This memo reports a search for the pressure at which SiO2 (rutile) has a density of 4.059 g/cm³, to within 0.008 g/cm³. All runs use rigid-ion Morse in LAMMPS 22 Jul 2025. Only the following settings can be checked: 0, 3, 6, 9 and 12 GPa.

The first run, at 0 GPa, gives 3.981 g/cm³. The value so far is too low. Since pressure raises the density, the next run moves to 6 GPa, which gives 4.060 g/cm³. This lies within tolerance of the target of 4.059 g/cm³, and the search ends after two runs. An exact value of 4.059 g/cm³ would correspond to roughly 5.92 GPa, interpolated between runs.